**Matching a required band gap within crystals of space group R3m**

Among 15 crystals of space group R3m, we look for one whose band gap equals 0.9 eV within 0.1 eV. CP2K 2026.2 calculates the band gap at the PBE+D3(BJ) level for one candidate at a time. These calculations use structures previously relaxed with PBEsol. The table below lists the known mean atomic mass of each candidate.

<table>
<tr><th>candidate</th><th>mean atomic mass (u)</th></tr>
<tr><td>In2B2SbAsN2</td><td>59.5</td></tr>
<tr><td>Mg2Cd2HgSe5</td><td>86.9</td></tr>
<tr><td>ZnAlGaO4</td><td>32.3</td></tr>
<tr><td>Li4Ag2PbBi</td><td>82.5</td></tr>
<tr><td>Ga5As4P</td><td>67.9</td></tr>
<tr><td>In2SbP</td><td>95.6</td></tr>
<tr><td>InBAsN</td><td>53.6</td></tr>
<tr><td>Mg5Zn3Se8</td><td>59.3</td></tr>
<tr><td>Al2Ga2SbAs3</td><td>67.5</td></tr>
<tr><td>GaInSbP</td><td>84.3</td></tr>
<tr><td>Mg2AsI</td><td>62.6</td></tr>
<tr><td>Si3Ge2Sn3</td><td>73.2</td></tr>
<tr><td>Ga5As3P2</td><td>63.5</td></tr>
<tr><td>Mg5SeS4</td><td>32.9</td></tr>
<tr><td>Al4InAs3P2</td><td>50.9</td></tr>
</table>

Earlier results for crystals of space group R3m show that a higher mean atomic mass mostly goes with a smaller band gap. This guides the choice of the next candidate.

1. The first candidate is Li4Ag2PbBi, with a band gap of 0.0 eV.
2. The result falls short of the target. We move to a lower mean atomic mass and take Mg2AsI (62.6 u), which yields 0.7 eV.
3. Fitting a straight line to the last two points gives a mean atomic mass of roughly 56.9 u. Of the remaining crystals, Mg5Zn3Se8 comes closest at 59.3 u. It yields 0.2 eV.
4. The value for Mg5Zn3Se8 goes the wrong way despite its mean atomic mass. The rule of thumb has limits, and the search carries on. To raise the value, we pick a crystal with a lower mean atomic mass, Al4InAs3P2 at 50.9 u. It gives 0.8 eV.

This crystal fits the target of 0.9 eV, and the search stops here.